## Finding a target density for NiCu7 (C2/m) by varying the biaxial strain in the (001) plane

Our question is simple to state: what biaxial strain in the (001) plane brings the density of NiCu7 (C2/m) to 9.133 g/cm³, to within 0.020 g/cm³? Calculations with PBEsol in GPAW will tell us. Runs are available at -1.2, 0, +1.2 and +2.4 % and at no other settings.

Starting at 0 %, the calculation returns 9.271 g/cm³. The result is too high, and stretching a crystal usually lowers its density. Following that, we choose +2.4 % for the next run and obtain 8.999 g/cm³.

The straight line through our last two points crosses the target near +1.2 %. Running at +1.2 %, the closest setting, gives 9.131 g/cm³. We are now close enough to the target of 9.133 g/cm³, and the search is complete after three runs.